Finding a Fermi velocity match among crystals of two elements

Goal: among 15 crystals of two elements, find one with a Fermi velocity of 3.49 ×10⁵ m/s, within 0.20 ×10⁵ m/s. Fermi velocity is calculated one candidate at a time with PBE+D3(BJ) in the unnamed plane-wave code.

Mean nearest-neighbour distance of the candidates, from earlier calculations:

\begin{tabular}{lr}
\hline
candidate & mean nearest-neighbour distance (Å) \\
\hline
PtSb2 (P-3m1) & 2.6919 \\
CuBr2 (C2/m) & 2.4168 \\
NiS (P4/nmm) & 2.2028 \\
CuCl2 (fluorite) & 2.6385 \\
VS2 (R-3m) & 2.3323 \\
TaS2 (CdI2 type) & 2.4660 \\
IrRu3 (Cu3Au type) & 2.6823 \\
InS (rock salt) & 2.8106 \\
MgSe2 (I4/mmm) & 2.6393 \\
HfTe2 (CdI2 type) & 2.8723 \\
IrS2 (CdI2 type) & 2.3625 \\
TiSe2 (CdI2 type) & 2.5404 \\
InS (NiAs type) & 2.8197 \\
BiI (P6\_3/mmc) & 3.2252 \\
HgSe (NiAs type) & 2.8756 \\
\hline
\end{tabular}

The choice follows a trend seen before in crystals of two elements. A larger mean nearest-neighbour distance there mostly means a higher Fermi velocity.

Starting with MgSe2, the Fermi velocity comes out as 4.41 ×10⁵ m/s. This is too high, so a crystal with a smaller mean nearest-neighbour distance comes next: TiSe2, whose mean nearest-neighbour distance is 2.5404 Å. It gives 4.18 ×10⁵ m/s. A straight line through the last two results puts the target at a mean nearest-neighbour distance of about 2.2437 Å. Closest remaining: NiS (2.2028 Å), giving 3.36 ×10⁵ m/s. Match found after three runs: this is the crystal that was sought.